FeC5O5 (C2/c): pressure required for a given band gap

Problem: at which pressure does the band gap of FeC5O5 (C2/c) reach 3.35 eV, within 0.01 eV? Calculations with LDA in VASP answer this. The structures used here are those relaxed with r2SCAN+D3(BJ). Admissible settings: 0, 2, 4 and 6 GPa. No intermediate values can be computed.

The first run, at 2 GPa, gives 3.44 eV. The value lies above the target. With only one run, the direction is unknown, so 6 GPa is tried next. It yields 3.35 eV. The deviation from the target 3.35 eV is within the tolerance. The search ends here.